The question is which of 14 crystals that contain germanium reaches a formation energy of −1.88 eV/atom, within 0.08 eV/atom. Candidates are calculated one after another using PBE+U in VASP.

Each candidate is listed with its mean atomic mass, which is already known.

| candidate | mean atomic mass (u) |
|---|---|
| NaCoGe2O6 (C222) | 32.3 |
| Ni3GeO5 (P4/nmm) | 36.5 |
| Rb2Mn2Ge2O7 (P-31m) | 41.4 |
| SrMnGe2O7 (Cmcm) | 36.3 |
| CrCdGeO4 (Pnma) | 43.0 |
| La3Co5GeO14 (P1) | 43.8 |
| Gd6Ag23Ge (Fm-3m) | 116.6 |
| EuVGe3 (P6_3/mmc) | 84.2 |
| EuAuSiGe2 (Cmmm) | 104.5 |
| BaVGe3O9 (P-6c2) | 39.3 |
| Cd2FeGeO5 (P4/nmm) | 48.1 |
| Ba3CoGe5O14 (P321) | 46.0 |
| FeAg5Ge2O8 (C2) | 54.3 |
| CoAu2GeO4 (Pc) | 73.7 |

The choice follows earlier results for crystals that contain germanium: those with a higher mean atomic mass mostly have a higher formation energy as well.

The first candidate is Ni3GeO5. Its formation energy comes out as −1.46 eV/atom. That is too high, so the next candidate should have a lower mean atomic mass: NaCoGe2O6, with 32.3 u, which gives −1.84 eV/atom. The search ends here, with this crystal as the answer.